### Finding the share of Al replaced by Ga at which Al2O3 (R-3c) has a desired Debye temperature

To establish the share of Al replaced by Ga at which the Debye temperature of Al2O3 (R-3c) equaled 767 K to within 20 K, a series of PET-OMAD-S calculations was run in UPET. Only the settings 0, 25, 50, 75 and 100 % were available for the calculations.

The starting point was 100 %, with a result of 593 K. Since the opening run at an outermost setting fell short of the target, the search continued on the one remaining side, with 75 %, which yielded 666 K. A linear estimate from the last two runs placed the target near 40 %. The run at 50 %, the closest available setting, yielded 765 K. The result was accordingly accepted as matching the target of 767 K, and the search was stopped.